The search is for one of 16 films with (11-20) faces with an ionisation energy of 5.6 eV, give or take 0.1 eV. Each candidate is calculated in turn with PBEsol in GPAW. The table below collects the band gap of each candidate, taken from earlier calculations.

```
candidate        crystal structure             film  band gap (eV)
Hg3Te2Se(11-20)               P3m1            4.5 Å           1.26
TiSiC2(11-20)                 P3m1            9.7 Å           0.95
CsVBr3(11-20)             P6_3/mmc            7.5 Å           0.32
CdSiCS(11-20)                 P3m1            8.3 Å           0.63
Ga2Te3(11-20)                 R-3m            4.1 Å           1.06
GaAlSb2(11-20)                P3m1            8.7 Å           0.94
Ga2CS(11-20)                   R3m            8.8 Å           0.76
ZnSiCS(11-20)                  R3m            6.6 Å           1.12
ScAlInN3(11-20)               P3m1            6.2 Å           0.33
MgO(11-20)                P6_3/mmc           10.5 Å           3.07
InBSb2(11-20)                 P3m1            4.0 Å           0.65
Mg2AsCl(11-20)                 R3m            6.5 Å           0.65
MgZnO2(11-20)                  R3m            6.5 Å           2.06
Cd2PI(11-20)                  P3m1            6.5 Å           1.56
LiInTe2(11-20)                P3m1            4.5 Å           2.13
Si2Ge(11-20)                 P-3m1  5.8 Å, H-capped           1.37
```

Previous results give us a rule of thumb for films with (11-20) faces. When their band gap is larger, their ionisation energy is mostly higher too, and this guides the choice.

1. Our first calculation, for ZnSiCS(11-20), gives 5.0 eV.
2. Since the value falls short, we look for a larger band gap and choose Cd2PI(11-20), with 1.56 eV. Its result is 5.4 eV.
3. The linear estimate from the last two results is a band gap of about 1.78 eV. That makes MgZnO2(11-20), with 2.06 eV, the nearest remaining match, and it gives 5.6 eV.

This is the crystal we were looking for.